We look for a volume per atom of 19.90 Å³, to within 0.30 Å³, among 11 crystals of space group P6/mmm, calculating the candidates one by one with PBE in VASP.

The table below lists the known mean atomic mass of each candidate.

| candidate | mean atomic mass (u) |
|---|---|
| FeSb | 89 |
| BaPd5 | 112 |
| WSi2 | 80 |
| SrAu5 | 179 |
| TbFe6Ge2Sn4 | 86 |
| InH2Cl | 38 |
| Er3Co5Ni6B4 | 66 |
| Ta3FeB8 | 57 |
| Lu2Fe3Co4B3 | 65 |
| LaAg3Si2 | 86 |
| LaCo3NiB | 64 |

Among crystals of space group P6/mmm, a higher mean atomic mass has mostly gone together with a larger volume per atom in earlier results. This helps us decide which candidate to try.

For the first candidate, TbFe6Ge2Sn4, the calculation gives 16.36 Å³. To bring the result up, we choose BaPd5, whose mean atomic mass is higher at 112 u. The calculation gives 19.79 Å³. This is the crystal we were looking for, and the search ends here.